## Finding the biaxial strain in the (10-10) plane that gives MgCdSe2 (R3m) a chosen in-plane stress

The in-plane stress of MgCdSe2 (R3m) is to be brought to -0.294 GPa, within 0.070 GPa, by varying the biaxial strain in the (10-10) plane. Each run is a PBE calculation in VASP. Runs are possible only at the following settings: -1, -0.5, +0.5 and +1 %.

The search starts at -1 %, which gives -0.674 GPa. The result so far is too low. As more stretching needs more tensile stress, the search moves to -0.5 %, which yields -0.336 GPa. That is within the tolerance. The search stops here, after two runs.